Screening crystals that contain magnesium by bulk modulus

There are 11 crystals that contain magnesium to choose from, and the one wanted has a bulk modulus of 58.4 GPa, to within 6.0 GPa. Its bulk modulus is found by calculations with MACE-MPA-0 in MACE, done for one candidate after another. The table below lists the formation energy of each candidate, taken from earlier calculations.

```json
[
  {"candidate": "Mg3Zn2O5", "structure": "C2/m", "formation energy (eV/atom)": -2.2766},
  {"candidate": "MgTaO3", "structure": "cubic perovskite", "formation energy (eV/atom)": -2.3862},
  {"candidate": "NaMg14Ta", "structure": "P-6m2", "formation energy (eV/atom)": 0.1361},
  {"candidate": "MgCdHg2Te3S", "structure": "Pm", "formation energy (eV/atom)": -0.4475},
  {"candidate": "MgCd4Te5", "structure": "Imm2", "formation energy (eV/atom)": -0.5704},
  {"candidate": "MgZnO2", "structure": "Pmc2_1", "formation energy (eV/atom)": -2.1769},
  {"candidate": "MgZn6O7", "structure": "C2/m", "formation energy (eV/atom)": -1.6340},
  {"candidate": "Mg2InCuSe4", "structure": "P1", "formation energy (eV/atom)": -0.8086},
  {"candidate": "Mg3AsP", "structure": "P-3m1", "formation energy (eV/atom)": -0.5963},
  {"candidate": "MgCdGe2O6", "structure": "R3", "formation energy (eV/atom)": -1.9232},
  {"candidate": "Mg4ZnSe5", "structure": "I4/m", "formation energy (eV/atom)": -1.0767}
]
```

Earlier results for crystals that contain magnesium show that those with a higher formation energy mostly have a lower value of the bulk modulus. This was used to guide the choice of candidates.

The first candidate is MgZn6O7, and its bulk modulus comes out as 176.3 GPa. The value is too high. The next choice is therefore MgCdHg2Te3S, which has a higher formation energy of -0.4475 eV/atom, and its result is 36.6 GPa. The last two results give a straight line. The target lies at a formation energy of about -0.6327 eV/atom. Of the candidates left, Mg3AsP is closest (-0.5963 eV/atom). It gives 58.5 GPa. The result is within the tolerance, which means this crystal is the answer, found after three runs.